**What biaxial strain in the (110) plane gives SiGe (zinc blende) the wanted density**

For SiGe (zinc blende) I look for the biaxial strain in the (110) plane that brings the density to 3.99 g/cm³, give or take 0.01 g/cm³, using Tersoff in LAMMPS. My calculations are restricted to -1, 0, +1 and +2 %, so the answer has to come from those runs.

First run at 0 %: 3.93 g/cm³.

Stretching a crystal usually lowers its density. With the current value too low, that points me to −1 %, and the run there gives 3.99 g/cm³.

That is within the tolerance, so I stop here after two runs.